The question here is which of 16 crystals of three elements has an electronic permittivity of 4.97, within 0.30. We calculate the electronic permittivity one candidate at a time, with r2SCAN+D3(BJ) in the unnamed code.

Each candidate's band gap is known from previous calculations and is listed below.

```
candidate         structure  band gap (eV)
ScGa2N3                  Cm          2.663
MgP2O6                 C2/m          5.946
HfSiSe4            I4_1/amd          1.148
Ba2SnO4              I4/mmm          3.524
BaClF                P4/nmm          5.931
PtSnS4                 P3m1          1.175
LiHO                 P4/nmm          5.039
KZnF3      cubic perovskite          4.667
LiTaO2             P6_3/mmc          2.144
ScVO4                I4_1/a          2.777
InAlN2                 P3m1          1.396
Ga2InN3              Cmc2_1          1.438
HfCdO3                  R-3          3.626
CaSnO3                  R-3          3.852
AlGa2N3                  Cm          3.127
AlAgO2                 P3m1          1.757
```

The search draws on a trend seen in earlier results for crystals of three elements: a larger band gap mostly comes with a lower electronic permittivity.

The first candidate is CaSnO3, and its electronic permittivity comes out at 3.58. That is too low, so we move to a crystal with a smaller band gap: ScVO4, at 2.777 eV. It gives 5.55. Going by a straight line through the last two points, the target should sit at a band gap of about 3.093 eV. The best match still available is AlGa2N3, with 3.127 eV. Its result is 4.93. Since the value is within the tolerance, this is the crystal the search was meant to find.